**Target volume per atom of CuAu3Sn4 (P2/m) and the corresponding biaxial strain in the (010) plane**

We require the biaxial strain in the (010) plane that brings the volume per atom of CuAu3Sn4 (P2/m) to 22.56 Å³ (tolerance 0.03 Å³). Runs were made with GPAW 26.7.0 at the PBE level. For this study, calculations are possible at -2.4, -1.6, -0.8 and 0 % and at no other setting.

The first run, at -1.6 %, gives 22.47 Å³. It is known that stretching a crystal usually gives it more volume. As the present value is too low, the next run uses -0.8 %, which returns 22.62 Å³. No setting meets the tolerance. The target of 22.56 Å³ lies between the results for -1.6 % and -0.8 %, which are neighbouring settings, but neither is close enough. The nearer is -0.8 %, at 22.62 Å³. A straight line between the two results reaches the target at about -1.12 %.